In this protocol the pressure is varied until the density of CuPt3 (Pmmm), calculated with MEAM in LAMMPS, matches 18.705 g/cm³ within 0.040 g/cm³. Only the settings 0, 2.5, 5, 7.5 and 10 GPa are admissible in the runs, which means that the search proceeds over these values alone.

The search opens with a run at 5 GPa, which gives 19.076 g/cm³.

As the current result is too high and pressure raises the density, the search continues on the side this indicates, with 0 GPa. That run gives 18.695 g/cm³.

With this value inside the tolerance, the search is complete after two runs.